Our target is a mean nearest-neighbour distance of 1.882 Å for ZrHfTiGeO8 (I-4), with a tolerance of 0.001 Å. The setting we vary is the biaxial strain in the (001) plane, and each run uses PBEsol in VASP 6.6.1. Runs are limited to 0, +0.8, +1.6 and +2.4 %, and no other setting can be chosen.

We start at 0 % and obtain 1.867 Å. So far the result is too low, and stretching a crystal usually moves its atoms apart. The search therefore moves to +1.6 %, on the side that corrects this, and obtains 1.882 Å. The result is within the tolerance, which ends the search.